## Finding a target longitudinal speed of sound among crystals that contain nitrogen

The task is to find, among 10 crystals that contain nitrogen, a crystal whose longitudinal speed of sound is 7.034 km/s within 0.050 km/s. I run SevenNet-0 in SevenNet for one candidate after another.

Below is the mean atomic mass of all candidates, known before the search.

| candidate | mean atomic mass (u) |
|---|---|
| AlB4As4N (R3m) | 38.4 |
| ScInN2 (P4/nmm) | 46.9 |
| Sc6InN7 (R-3m) | 34.5 |
| ZrHf5N6 (C2/m) | 89.0 |
| WMo7N8 (Cm) | 60.5 |
| AlGaInN3 (Cc) | 42.3 |
| Ge3Sn3N8 (R-3m) | 49.0 |
| Al2Ga3InN6 (P3m1) | 38.5 |
| ZrHfNbN3 (P3m1) | 67.4 |
| BeGeN2 (I-42d) | 27.4 |

To pick candidates, I rely on what earlier results show for crystals that contain nitrogen: those with a higher mean atomic mass mostly have a lower longitudinal speed of sound. Starting with ZrHf5N6, I find 5.642 km/s. Since the value is too low, I move to Ge3Sn3N8, whose mean atomic mass is lower at 49.0 u. The result is 6.429 km/s. I need a higher value, so I go to a crystal with a lower mean atomic mass. For Sc6InN7, with 34.5 u, I get 7.776 km/s. From a linear estimate through the last two results, I expect the target near a mean atomic mass of 42.5 u. The closest remaining candidate is AlGaInN3, at 42.3 u. It yields 7.045 km/s. AlGaInN3 meets the target with 7.045 km/s, after four runs.